Among 10 crystals of space group F-43m, we look for a band gap of 2.2 eV, give or take 0.1 eV. The candidates are calculated one after another using r2SCAN in GPAW 26.7.0. All calculations start from structures relaxed earlier with LDA.

For every candidate, the mean atomic mass is already known and listed here.

| candidate | mean atomic mass (u) |
|---|---|
| YInAu4 | 165.27 |
| SiGeO4 | 27.45 |
| BaSrTiSnO6 | 48.75 |
| BaNaZrTaO6 | 52.85 |
| YCu4Pt | 89.70 |
| YInCu4 | 76.32 |
| BaNaZrNbO6 | 44.04 |
| InAgAuPd | 131.52 |
| BaNaZrBiO6 | 55.65 |
| LuCu4Pt | 104.04 |

Earlier results give us a hint for crystals of space group F-43m. Those whose mean atomic mass is higher mostly have a band gap that is smaller, so we pick candidates with that in mind.

The search begins with LuCu4Pt, which gives 0.0 eV. The value falls short, so we look for a lower mean atomic mass. BaNaZrBiO6 has 55.65 u and gives 2.2 eV. With this result within the tolerance, we have found our crystal after two runs in total.